Search of crystals of space group R3m for a crystal of given minimum direct gap

Which of 13 crystals of space group R3m has a minimum direct gap of 0.61 eV, within 0.04 eV? I calculate the minimum direct gap one candidate at a time with LDA in CP2K. The crystal structures were relaxed beforehand with r2SCAN. For guidance, here is the mean atomic mass of each candidate, known beforehand.

| candidate | mean atomic mass (u) |
|---|---|
| Si7Ge3 | 41.4 |
| Sc2Al3In2N7 | 35.6 |
| AlGa4P5 | 46.1 |
| Ga7As5P2 | 66.0 |
| Zn3AlInO6 | 39.4 |
| Mg2Cd3Te5 | 102.4 |
| Al3B4N7 | 15.9 |
| Al2B3As5 | 46.1 |
| CdPbSeS | 107.7 |
| Al3GaInP5 | 42.0 |
| Na3SbSeS3 | 45.7 |
| GaInCdO4 | 51.6 |
| Ga4CdAs4S | 72.3 |

Earlier results for crystals of space group R3m show that those with a higher mean atomic mass mostly have a smaller minimum direct gap. I use this to guide the choice.

The search begins with Sc2Al3In2N7, with a minimum direct gap of 1.42 eV. The result is above the target. Next is GaInCdO4, whose mean atomic mass is higher at 51.6 u. It gives 0.59 eV. The result is close enough to 0.61 eV. I take this crystal as the answer.